At what number of layers does the band gap of MoS2 (R3m) come to 0.77 eV, within 0.05 eV? Calculations with PBE+D3(BJ) in VASP 6.6.1 will settle this. It is worth stating the constraint explicitly: the only settings available for runs are 1, 2, 3 and 5 layers.

At 2 layers, the starting point, the result is 1.21 eV. The result lies above the target, and one run alone does not tell us the direction. At 3 layers we get 1.00 eV. We are closer, though not yet there. Continuing to 5 layers, we find 0.80 eV. The result is close enough to the target of 0.77 eV, and no further runs are needed.